The task is to find, among 15 crystals of three elements, one whose maximum zone-centre phonon frequency without LO shift equals 817 cm⁻¹ within 30 cm⁻¹. Calculations with LDA in CP2K 2026.2 are done one candidate at a time.

For each candidate, the mean nearest-neighbour distance has already been calculated. We collect these values here.

```
candidate                 mean nearest-neighbour distance (Å)
CrCS (Pmn2_1)                                            1.79
Ge7TeSe6 (C2/m)                                          2.76
ZnHg3Te4 (Amm2)                                          2.71
Ge2TeSe (P4/mmm)                                         2.86
Cd2TeS (P-4m2)                                           2.60
AgBiSe2 (R-3m)                                           2.82
KCuH3 (cubic perovskite)                                 1.95
KInSe2 (I4/mcm)                                          2.80
MoGeO4 (Cmmm)                                            1.88
CdGeAs2 (I-42d)                                          2.47
ZnHgS2 (P3m1)                                            2.35
GaAlSb2 (P-4m2)                                          2.63
In5TlBi6 (P-4m2)                                         3.09
GeBi2Te4 (I-4m2)                                         2.99
GaInAs2 (R-3m)                                           2.68
```

We draw on earlier results for crystals of three elements. In these, a larger mean nearest-neighbour distance usually comes with a lower maximum zone-centre phonon frequency without LO shift. The search is guided accordingly.

The starting candidate is AgBiSe2. The value obtained is 160 cm⁻¹. The result lies below the target. We therefore turn to a crystal with a smaller mean nearest-neighbour distance: MoGeO4, at 1.88 Å. Its value is 801 cm⁻¹. With this result the target is met. The search ends here.